Runs with PBEsol in GPAW were carried out on GaAs (zinc blende) to find the pressure that gives a band gap of 0.400 eV, within 0.010 eV. Runs are possible at 0, 0.5, 1, 1.5 and 2 GPa and at no other settings.

A first run was made at 0 GPa, giving 0.378 eV.

The first run used an extreme setting and gave too low a value. The search can therefore proceed in one direction only, and 0.5 GPa is selected next. The result is 0.430 eV. Between the neighbouring settings 0 GPa and 0.5 GPa, the results pass the target of 0.400 eV, yet neither is within the tolerance. It is estimated by linear interpolation that the target is reached at about 0.21 GPa. The closest value obtained is 0.378 eV, with 0 GPa.